The objective was a mean nearest-neighbour distance of 2.6548 Å, within 0.0300 Å, from one of 10 crystals that contain lanthanum. Candidates were calculated one after another in UPET 0.3.1 with PET-OMAD-S. The table below gives the known mean atomic mass for every candidate.

\begin{tabular}{lr}
\hline
candidate & mean atomic mass (u) \\
\hline
LaRu2Si2 (I4/mmm) & 79.4 \\
LaAl3Au (I4mm) & 83.4 \\
La4BiSb3 (Pm-3m) & 141.2 \\
La4SeS3 (Pm-3m) & 91.3 \\
Ba2LaCu3O7 (Pmmm) & 55.1 \\
LaTiAlSnO6 (F-43m) & 42.8 \\
La3Ti2N3O4 (Immm) & 51.5 \\
La3Mo2N3O4 (I-4m2) & 59.6 \\
LaB3O6 (C2/c) & 26.7 \\
La2Mn2I (P-6m2) & 102.9 \\
\hline
\end{tabular}

Earlier results for crystals that contain lanthanum showed that those with a higher mean atomic mass mostly had a larger mean nearest-neighbour distance. This trend was used to choose the next candidate. The first candidate was LaRu2Si2, with a mean nearest-neighbour distance of 2.5461 Å. Too low. The next candidate, LaAl3Au, had a higher mean atomic mass (83.4 u) and gave 2.6675 Å. This crystal fulfilled the target, 2.6548 Å, and the search ended after two runs.